This brief records a search for the pressure that brings the mean nearest-neighbour distance of NdTaZnPbO6 (F-43m) to 2.1213 Å, to within 0.0030 Å, using MACE-MPA-0 as implemented in MACE 0.3.16. The admissible settings are limited to 0, 5, 10, 15 and 20 GPa.

The run at 0 GPa returns 2.1671 Å. At this stage the result is too high. It is known that pressure usually brings the atoms closer together. The search therefore moves to 5 GPa, where the value is 2.1502 Å. From the last two runs, a linear estimate puts the target at approximately 13.6 GPa. The nearest setting that can be used is 15 GPa, which gives 2.1216 Å. With this result inside the tolerance, the search stops.